Crystals of the WC type: identification of a crystal with a target maximum zone-centre phonon frequency without LO shift

Among 10 crystals of the WC type, one with a maximum zone-centre phonon frequency without LO shift of 352.33 cm⁻¹ (tolerance 10.00 cm⁻¹) is sought. Each candidate is calculated in turn at the optB88-vdW level in CP2K.

Values of mean nearest-neighbour distance for each candidate, from earlier calculations, are listed below.

| candidate | mean nearest-neighbour distance (Å) |
|---|---|
| NbP | 2.5602 |
| HfS | 2.6141 |
| ZrS | 2.6538 |
| NbAs | 2.6535 |
| TiS | 2.4891 |
| TaAs | 2.6400 |
| MoN | 2.1969 |
| TaN | 2.2315 |
| VN | 2.0672 |
| AlCu | 2.6027 |

The selection uses a trend from earlier results for crystals of the WC type: where the mean nearest-neighbour distance is larger, the maximum zone-centre phonon frequency without LO shift is mostly lower. The first candidate is NbAs. Its maximum zone-centre phonon frequency without LO shift comes out as 251.29 cm⁻¹. Since the value is below the target, TiS is chosen next for its smaller mean nearest-neighbour distance of 2.4891 Å. It yields 366.57 cm⁻¹. The linear estimate is a mean nearest-neighbour distance of about 2.5094 Å. Among the candidates not yet calculated, NbP is closest with 2.5602 Å. It gives 351.80 cm⁻¹. With this result the target of 352.33 cm⁻¹ is met. This is the crystal sought.